**On the pressure required for a given volume per atom in MgGeN2 (R3m)**

Using VASP and PBEsol, a series of runs was performed on MgGeN2 (R3m) to locate the pressure at which its volume per atom equals 10.942 Å³ within 0.050 Å³. Runs can be carried out at 0, 5, 10 and 15 GPa and at no other settings.

Starting at 0 GPa, the calculation returns 11.968 Å³. The result up to this point is too high. Given that pressure lowers the volume per atom, the setting 5 GPa is taken next, and it gives 11.576 Å³. The last two runs, joined by a straight line, point to approximately 13.1 GPa. At 15 GPa, the closest available setting, the value is 10.959 Å³. At 15 GPa, the result of 10.959 Å³ is close enough to 10.942 Å³, and the search is complete.